### Adjusting strain along [0001] under uniaxial stress to reach a chosen c-axis phonon-limited resistivity at 300 K in WC (WC type)

For WC (WC type), I searched for the strain along [0001] under uniaxial stress that brings the c-axis phonon-limited resistivity at 300 K to 11.1 μΩ cm ± 0.2 μΩ cm. All runs used PBEsol in the unnamed code. In this setup, runs are possible only at -2.4, -1.2, 0, +1.2 and +2.4 %.

I started at -2.4 % and obtained 13.1 μΩ cm.

Because the first result was too high at the extreme setting, only one side of the range is left to search. I took -1.2 % next and obtained 12.3 μΩ cm.

The last step went the right way but not far enough, so I ran +1.2 % next. It gave 9.9 μΩ cm.

The linear estimate from the two latest runs is 0.0 %. Taking the nearest setting, 0 %, I obtained 11.2 μΩ cm.

The result lies within the tolerance of the target, so no further runs are needed.

The following table gives each run I performed, in the order in which it was done.

\begin{tabular}{lr}
\hline
strain (\%) & c-axis phonon-limited resistivity at 300 K (μΩ cm) \\
\hline
-2.4 & 13.1 \\
-1.2 & 12.3 \\
1.2 & 9.9 \\
0 & 11.2 \\
\hline
\end{tabular}